# Screening crystals that contain hafnium for a target formation energy

Among 9 crystals that contain hafnium, the workflow seeks one with a formation energy within 0.100 eV/atom of -3.462 eV/atom, calculating the formation energy with PBEsol in VASP for one candidate at a time.

Earlier calculations give the volume per atom of each candidate:

```
candidate          volume per atom (Å³)
ZrHf2TiO8 (P-42m)                10.594
Hf3TiO8 (P-43m)                  10.505
Hf6Al2CN (C2/m)                  16.632
Zr2HfNbN4 (I-4m2)                11.344
HfMnSi (Pnma)                    14.591
ZrHfTa2Si4 (Pm)                  15.936
ZrHf2SnO8 (Pm)                   11.521
HfInCu2 (Heusler)                15.707
Hf4AlGaC2 (P-6m2)                16.084
```

For crystals that contain hafnium, the formation energy is mostly higher where the volume per atom is larger, according to earlier results. The next candidate is chosen on this basis. The first candidate is ZrHfTa2Si4, with a formation energy of -0.718 eV/atom. Next, with a smaller volume per atom: Hf3TiO8 (10.505 Å³), giving -3.523 eV/atom. This crystal is the match, found after two runs.